### Films that contain indium: looking for a chosen ionisation energy

I look for an ionisation energy of 4.95 eV, within 0.08 eV, among 10 films that contain indium. The calculations are done with HSE06 in VASP, one crystal at a time. I should add that the structures themselves were relaxed earlier with PBEsol, not with the method used for these values.

Here is the band gap of each candidate, as found in earlier calculations.

```
candidate         crystal structure                    film  band gap (eV)
Sc2GaInO6(10-10)              P-3m1                   5.8 Å          2.844
InN(110)                zinc blende                   8.8 Å          1.188
AlInO3(10-10)              P6_3/mmc                   8.5 Å          2.900
Ga4InP5(11-20)                  R3m                   7.8 Å          1.911
InP(10-10)                 wurtzite                   3.6 Å          2.518
KMg3In2Bi3(100)                   –  7 Å, In at the surface          0.498
AlGa2In2P5(010)                Imm2                   7.9 Å          1.808
Al3In2P5(11-20)                 R3m                   4.0 Å          2.756
InTlS2(11-20)                  R-3m                   5.8 Å          1.665
NbInO4(001)                    P2/c                   7.7 Å          4.187
```

Earlier results tell me that, for films that contain indium, the ionisation energy mostly follows the band gap. This guides which candidate I try next.

The first candidate is AlInO3(10-10). It gives 6.76 eV.

Too high, then. I move to KMg3In2Bi3(100), whose band gap is smaller at 0.498 eV, and get 4.72 eV.

Drawing a straight line through the two latest points, I expect the target at a band gap of about 0.769 eV. I take InN(110), at 1.188 eV, the nearest one left, and obtain 5.85 eV.

After three runs, I have to stop the search here. From the results so far and the rule that guided it, the crystal I want should have a band gap between 0.498 eV and 1.188 eV, but none of the candidates I have not yet tried falls in that range. The closest I came was KMg3In2Bi3(100), with 4.72 eV.